Finding one of the crystals that contain sulfur with the wanted minimum direct gap

Using vdW-DF2 in SIESTA, we searched among 8 crystals that contain sulfur for one whose minimum direct gap is 0.5 eV, allowing a deviation of 0.1 eV, and calculated the candidates one by one. All calculations start from structures that had previously been relaxed with r2SCAN.

The following table lists the candidates together with their mean atomic mass, known in advance.

```
candidate,structure,mean atomic mass (u)
Mg2TeS,R-3m,52
Sr2TeS,R-3m,84
Ta2S5,C2/c,75
MgZnCd4S6,P3m1,61
Ca2TeS,R-3m,60
Nb2S5,C2/c,49
La2ScAlS6,P4/mmm,54
LaSO,Cmce,62
```

Among crystals that contain sulfur, a higher mean atomic mass has generally gone together with a larger minimum direct gap in earlier results, so the search was steered accordingly.

The search opened with La2ScAlS6, which gave 1.4 eV.

The result was too high. We therefore chose a candidate with a lower mean atomic mass, Nb2S5 with 49 u, and obtained 0.5 eV.

The search therefore stopped with this crystal as the one being looked for.